Density of W2Te3Se (P-3m1) as a function of pressure: locating a target value

The question addressed here is which pressure gives W2Te3Se (P-3m1) a density of 10.18 g/cm³, to within 0.03 g/cm³. Runs are carried out with PBE+D3(BJ) in GPAW. The set of permitted settings is limited to 0, 1, 2 and 4 GPa, and any run must use one of these.

Run one is made at 0 GPa and gives 10.00 g/cm³.

It is known that pressure raises the density. With the present value too low, the search therefore moves to 2 GPa, which returns 10.36 g/cm³.

The last two points, joined by a straight line, meet the target at around 1.0 GPa. Taking the nearest available setting, 1 GPa, the result is 10.19 g/cm³.

This falls within tolerance, so the search is complete after three runs.

The runs described above are listed in the table below in the order in which they were carried out.

```
pressure (GPa)  density (g/cm³)
0                         10.00
2                         10.36
1                         10.19
```